We look for the pressure that brings the mean nearest-neighbour distance of MgSiO3 (Cmcm) to 1.8345 Å. A deviation of 0.0004 Å is allowed. The method is r2SCAN, in VASP 6.6.1. Runs are possible only at 0, 1.5, 3 and 4.5 GPa.

The first run is at 0 GPa. It gives 1.8432 Å. The value so far is too high. We know that pressure usually brings the atoms closer together. So the next setting is 1.5 GPa. It gives 1.8402 Å. A linear estimate from the last two runs gives about 4.4 GPa. The closest setting we can use is 4.5 GPa. The result is 1.8345 Å. That is close enough. The search took three runs.